# A screen of crystals that contain thallium for a chosen effective hole mass

Calculations with PBEsol in VASP, performed for one candidate at a time, were used to find which of 14 crystals that contain thallium has an effective hole mass of 0.328 mₑ, within 0.040 mₑ.

As a starting point, the following table gives the band gap of each candidate from earlier calculations.

```
candidate           band gap (eV)
Na4TlBrCl4 (R-3m)             3.4
InTlAg2I4 (I422)              0.7
Tl3IBr2 (P-6m2)               1.6
Tl2TeO3 (C2/m)                2.2
Tl2TeS4 (I4/m)                0.8
AlGaTl2Se4 (I-42m)            0.3
ZnGaTlO4 (R3m)                0.4
AlTlAsP (Cc)                  0.4
NbTl3Se4 (I-43m)              1.8
NaTlH2O2 (Pm)                 1.9
LaTlSe2 (R-3m)                1.4
TlNiAgF4 (I4mm)               0.5
LiTlCl3 (Fm-3m)               0.5
CsTlF2 (P4/mmm)               2.9
```

Earlier results for crystals that contain thallium show that those with a larger band gap mostly have a larger effective hole mass, and this trend guided the choice of candidates. For CsTlF2, the first candidate, the calculated effective hole mass is 0.706 mₑ. Being too high, the value calls for a smaller band gap. For Tl2TeO3, with 2.2 eV, the result is 0.993 mₑ. The result for Tl2TeO3 moved away from the target, contrary to the rule of thumb, so the band gap is evidently not the only factor. The search continues. With the value above the target, we turned to LaTlSe2, whose band gap is smaller at 1.4 eV, giving 0.314 mₑ. The search among crystals stopped here, with the sought crystal identified after three runs.